Searching crystals that contain oxygen for a target density

We look for a density of 7.949 g/cm³, within 0.100 g/cm³, among 10 crystals that contain oxygen. Each candidate is calculated in turn with r2SCAN in the unnamed code.

The mean atomic mass of each candidate is already known and is listed below.

```
candidate	mean atomic mass (u)
VSnO4 (P-42_1m)	38.94
BaCaInRuO6 (F-43m)	48.93
GeSnO4 (P2/c)	42.56
LaInO (P4/nmm)	89.91
GeSnO4 (Imm2)	42.56
Sr6TiO8 (Fm-3m)	46.77
MoPbO4 (I4_1/a)	61.19
Mg4HfSiO8 (F-43m)	30.84
RbTe2O6 (Fd-3m)	48.52
NbW3O8 (Cm)	64.37
```

Earlier results for crystals that contain oxygen show that those with a higher mean atomic mass mostly have a higher density. This guides the choice of the next candidate.

For RbTe2O6, the first candidate, the result is 5.152 g/cm³. Since the value lies below the target, we take NbW3O8, whose mean atomic mass is higher at 64.37 u. Its result is 8.601 g/cm³. Through the last two results a straight line suggests a mean atomic mass near 61.37 u. MoPbO4, at 61.19 u, is the nearest of the remaining candidates and gives 6.792 g/cm³. No crystal was found. Over three runs, the results narrowed the expected mean atomic mass to the range from 61.19 u to 64.37 u, and the rule used for the search points to the same range. None of the remaining candidates has a mean atomic mass there. NbW3O8 came closest, with 8.601 g/cm³.